Out of 13 crystals that contain osmium, we want one whose density comes to 4.0 g/cm³, with a tolerance of 0.4 g/cm³. The density is computed with PBE in GPAW 26.7.0, one candidate after another.

Before starting, here is the mean atomic mass of every candidate, taken as known.

```
candidate  structure  mean atomic mass (u)
LaOs3Sn2      P6/mmm                 157.8
LuOs3B2       P6/mmm                 127.9
CsOs2O6        Fd-3m                  67.7
K2OsBrF5        I4mm                  49.3
HfOs       CsCl type                 184.4
OsSe2           Pa-3                 116.1
OsBC          P6_3mc                  71.0
Cr3Os          Pm-3n                  86.6
Ba2ZnOsO6      Fm-3m                  62.6
MnGaPtOs       F-43m                 127.5
ZrVMnOs        F-43m                  96.8
Al13Os4         C2/m                  65.4
YOs2ReSi2       Cmmm                 118.6
```

Within crystals that contain osmium, earlier results link the two properties. Crystals with a higher mean atomic mass mostly have a higher density, and we pick the next candidate with this in mind.

We start with MnGaPtOs, which gives 14.8 g/cm³. That is too high, so we move to a crystal with a lower mean atomic mass: K2OsBrF5, at 49.3 u. It gives 3.9 g/cm³. This crystal meets the target of 4.0 g/cm³ within the tolerance, so we stop after two runs.